# The share of Cl replaced by Br at which TiCdCl6 (single layer) reaches a given lattice parameter a

For TiCdCl6 (single layer), the question is which share of Cl replaced by Br brings the lattice parameter a to 6.62 Å, within 0.05 Å. Runs with AM05 in SIESTA 5.4.2 settle it. We are restricted to the settings 0, 16.7, 83.3 and 100 %, since these are the only ones for which calculations can be run.

Starting at 16.7 %, we find 6.52 Å. Too low, then. To learn which way the value moves, a second run is made at 100 %, yielding 6.82 Å. Between the results at 16.7 % and 100 % lies the target, so we calculate next at 83.3 %, which lies between them, and find 6.76 Å. The search ends without a setting that meets the tolerance. The neighbouring settings 16.7 % and 83.3 % give results on either side of 6.62 Å, and of these 16.7 % comes closest, with 6.52 Å. Interpolating linearly between them places the target at about 44 %.

It is useful to see the whole sequence at once, and the table below gives each run in the order in which it was made.

| share replaced (%) | a (Å) |
|---|---|
| 16.7 | 6.52 |
| 100 | 6.82 |
| 83.3 | 6.76 |